At what pressure does the mean nearest-neighbour distance of CaZn2SbN (Pmmm) come to 2.302 Å, within 0.002 Å? Calculations with PBEsol in GPAW 26.7.0 answer this. The computed data cover only the settings 0, 1.5, 3 and 4.5 GPa.

Run one, at 0 GPa, gives 2.326 Å. The value so far is too high. Since pressure usually brings the atoms closer together, the next run uses 1.5 GPa, which gives 2.313 Å. A straight line through the last two runs reaches the target at about 2.8 GPa, and the nearest available setting, 3 GPa, gives 2.302 Å. The result matches the target of 2.302 Å within the tolerance, so the search ends after three runs.